This section determines, by PBEsol calculations in the unnamed plane-wave code, the pressure for which the lattice parameter c of Li3Ag3AsP (P3m1) is 7.3331 Å, within 0.0500 Å. Runs are restricted to the settings 0, 5, 10 and 20 GPa.

At 0 GPa, the first run yields 7.8165 Å. At this stage the result was too high. It is known that pressure usually shortens the lattice parameters. Accordingly, the search moved to 5 GPa, where the calculated value was 7.6043 Å. Drawing a straight line through the two latest results gives about 11.4 GPa for the target. The run is made at 10 GPa, the nearest available setting, and yields 7.4478 Å. The change was in the right direction but insufficient. Continuing to 20 GPa gives 7.2222 Å. For 20 GPa the result was 7.2222 Å, the closest obtained to the target of 7.3331 Å. It nevertheless lies outside the tolerance, as does the result for the other neighbouring setting, and no setting between 10 GPa and 20 GPa is available. Linear interpolation between them gives about 15.1 GPa.